### Finding the pressure at which NbSe2F (Amm2) reaches a target density

The question addressed here is which pressure brings the density of NbSe2F (Amm2) to 4.42 g/cm³, to within 0.03 g/cm³, and it is answered by a series of PBEsol calculations with VASP 6.6.1. Within the present set of calculations, the setting can take only the values 0, 2, 4, 6 and 8 GPa, and values in between are not accessible.

Starting at 6 GPa, we obtain 4.71 g/cm³. As the current result is too high and pressure raises the density, the search continues on the side this indicates, with 4 GPa. That run gives 4.58 g/cm³. A linear estimate based on the two latest runs puts the target near 1.5 GPa. Running at 2 GPa, the nearest available setting, we obtain 4.42 g/cm³. With this value inside the tolerance, the search is complete after three runs.